# Tuning the electronic permittivity of SiC (zinc blende) by biaxial strain in the (110) plane

To see at which biaxial strain in the (110) plane SiC (zinc blende) attains an electronic permittivity of 7.000, within 0.007, we run a sequence of calculations with PBE in VASP 6.6.1. It is worth stating the constraint explicitly: the only settings available for runs are 0, +0.75, +1.5 and +2.25 %.

At +1.5 %, the starting point, the result is 7.086. The result lies above the target, and one run alone does not tell us the direction. At +2.25 % we get 7.136. Treating the last two runs as lying on a straight line, the target falls at about +0.21 %. At 0 %, the nearest available setting, we find 7.003. That lies within the tolerance of the target, so the search ends here.